The task is to find, among 9 crystals that contain aluminium, one with a formation energy of −1.94 eV/atom (within 0.08 eV/atom). Candidates are calculated one by one using PBEsol in the unnamed code.

For reference, the table below gives the volume per atom of the candidates, taken from earlier calculations.

<table>
<tr><th>candidate</th><th>structure</th><th>volume per atom (Å³)</th></tr>
<tr><td>Li3Al2GaO6</td><td>Cm</td><td>10.31</td></tr>
<tr><td>Al4Sb3As</td><td>Pm-3m</td><td>21.89</td></tr>
<tr><td>ScAl3C3</td><td>P6_3/mmc</td><td>11.50</td></tr>
<tr><td>AlSb</td><td>Cm</td><td>24.35</td></tr>
<tr><td>AlInIr6</td><td>P4/mmm</td><td>14.60</td></tr>
<tr><td>Ti2AlAuO6</td><td>P4/mmm</td><td>10.89</td></tr>
<tr><td>Al6SbAsP4</td><td>C222</td><td>22.12</td></tr>
<tr><td>Al4AsP3</td><td>R3m</td><td>21.03</td></tr>
<tr><td>Sc4AlInN6</td><td>Cmmm</td><td>11.00</td></tr>
</table>

For crystals that contain aluminium, the volume per atom and the formation energy have mostly risen together in earlier results. So we pick candidates with that in mind. The first candidate is Al6SbAsP4. Its formation energy comes out at −0.44 eV/atom. That is too high, so next is a crystal with a smaller volume per atom. This is Sc4AlInN6, at 11.00 Å³, and it gives −1.48 eV/atom. The result is too high. We move to Li3Al2GaO6, whose volume per atom is smaller at 10.31 Å³, and get −2.29 eV/atom. The value falls short, so we pick Ti2AlAuO6, with a larger volume per atom of 10.89 Å³. Its result is −1.89 eV/atom. That matches −1.94 eV/atom within the tolerance, so this is our crystal.